The task is to find the pressure at which the mean nearest-neighbour distance of W4Si3Ge5 (Imm2) reaches 2.5974 Å, within 0.0020 Å. Each run is an r2SCAN calculation in the unnamed plane-wave code. The workflow accepts 0, 5, 10 and 15 GPa as settings and no others.

A first calculation at 15 GPa gives 2.5849 Å.
The result is too low, and because pressure usually brings the atoms closer together, the search moves to 10 GPa. This run gives 2.5969 Å.
With this result inside the tolerance, the workflow finishes after two runs.